At what share of Li replaced by Al does the lattice parameter a of LiCuAu (Imma) come to 4.834 Å, within 0.008 Å? To answer this, we carried out PET-MAD-S 1.6 calculations with UPET. The setting can take only the values 0, 8.33, 12.5 and 25 %, and no other values were available for the calculations.

The search begins at 8.33 %, with a result of 4.853 Å. The result is too high, but with only one point the direction of change is unknown. A second run at 25 % gives 4.810 Å. A straight line through the last two runs reaches the target at about 15.7 %. The nearest available setting is 12.5 %, which gives 4.849 Å. The target of 4.834 Å lies between the results for the neighbouring settings 12.5 % and 25 %, but neither result is within the tolerance. The closest is 12.5 %, with 4.849 Å. A straight line between the two results reaches the target at about 17.3 %.